Screening crystals of four elements for a wanted minimum direct gap

The question is which of 9 crystals of four elements has a minimum direct gap of 2.748 eV, within 0.100 eV. The minimum direct gap is calculated for one candidate at a time with PBE in VASP 6.6.1. For each candidate we already have the formation energy from earlier calculations:

```
candidate              formation energy (eV/atom)
ZrHfCd2O6 (I4/m)                           -2.397
NaTa2HO6 (R3)                              -2.216
Sc3AlInN5 (Imm2)                           -1.236
Ag2P2Te3S3 (Cm)                            -0.005
Al4In4SbAs7 (Pm)                           -0.310
Ba3CaNb2O9 (P6_3/mmc)                      -2.985
Ca2ZnCdO4 (Pm)                             -2.014
HfTiGe2O8 (Cm)                             -2.417
ZrTi2Pb3O9 (P4/mmm)                        -2.340
```

Among crystals of four elements, the earlier results show a trend: a higher formation energy mostly comes with a smaller minimum direct gap. This tells us where to look. Starting with ZrHfCd2O6, the calculated minimum direct gap is 1.194 eV. Since the result is too low, I moved to a crystal with a lower formation energy, namely Ba3CaNb2O9 (-2.985 eV/atom), which gives 3.222 eV. That is too high, so the next candidate should have a higher formation energy: HfTiGe2O8, with -2.417 eV/atom. It gives 2.813 eV. So this is the one, and the search ends after three runs.